Which of 13 crystals of space group Cm has a volume per atom of 21.36 Å³, within 0.40 Å³? To answer this, we calculate the volume per atom with PBEsol in CP2K 2026.2, one candidate at a time.

The mean atomic mass is already known for every candidate and is listed in the table below.

```
candidate,mean atomic mass (u)
ZnCdHg2S4,88
Ru2MoSi4Ge2,62
Y3Sc2AlN6,39
Si9Ge2Sn,43
ZrHf3O8,63
Ga2AsN,57
ScGa3O6,35
AlGaAsN,46
Si2Pb5C3,113
Nb2B2S7O,37
SiGeN2O,29
In2AsN,80
Al2AsN,36
```

Since earlier results for crystals of space group Cm show that a higher mean atomic mass mostly goes with a larger volume per atom, we can use the mean atomic mass to guide the choice.

Our first choice is Ru2MoSi4Ge2, and its volume per atom turns out to be 14.31 Å³. Below the target: a higher mean atomic mass is needed, and Si2Pb5C3, at 113 u, gives 22.44 Å³. This is too high, so a crystal with a lower mean atomic mass comes next: In2AsN, with 80 u. It gives 21.53 Å³. Since the result lies within the tolerance of the target, this is the crystal we were searching for.